Calculations with r2SCAN, carried out in the unnamed plane-wave code for one candidate after another, are used to find which of 12 crystals that contain ruthenium has a maximum zone-centre phonon frequency without LO shift of 472.15 cm⁻¹ within 20.00 cm⁻¹.

Each candidate has a mean nearest-neighbour distance known from earlier calculations. These values appear in the following table.

| candidate | mean nearest-neighbour distance (Å) |
|---|---|
| AgIrRuMo (P3m1) | 2.6757 |
| TiTaRu2 (P4/mmm) | 2.6793 |
| NiRu (R-3m) | 2.5650 |
| TaAlCoRu (P4mm) | 2.5962 |
| Ba2LaRuO6 (P-1) | 2.1590 |
| Ti2RuC2N (P-3m1) | 2.1291 |
| Nb2RuMo (P4/mmm) | 2.7575 |
| KLaRu2O6 (Amm2) | 2.0773 |
| Al2CuRu (P4/mmm) | 2.5644 |
| FeRuS4 (P2/m) | 2.2481 |
| TiRu2MoN4 (P3m1) | 2.0387 |
| ZrRu (CsCl type) | 2.8231 |

Within crystals that contain ruthenium, earlier results show the maximum zone-centre phonon frequency without LO shift mostly falling as the mean nearest-neighbour distance rises, so that a larger mean nearest-neighbour distance points to a lower maximum zone-centre phonon frequency without LO shift. This guides the selection.

1. A first calculation, for TaAlCoRu, yields a maximum zone-centre phonon frequency without LO shift of 378.38 cm⁻¹.
2. Being too low, the value points to a smaller mean nearest-neighbour distance. Accordingly, Al2CuRu (2.5644 Å) is calculated next, giving 420.72 cm⁻¹.
3. Below the target as it is, this result calls for a crystal with a smaller mean nearest-neighbour distance. The choice falls on Ba2LaRuO6, with 2.1590 Å, which gives 739.34 cm⁻¹.
4. Since the value exceeds the target, the search moves to FeRuS4, whose mean nearest-neighbour distance of 2.2481 Å is larger. Its result is 463.01 cm⁻¹.

The crystal sought is therefore this one, found within the tolerance of the target after four runs.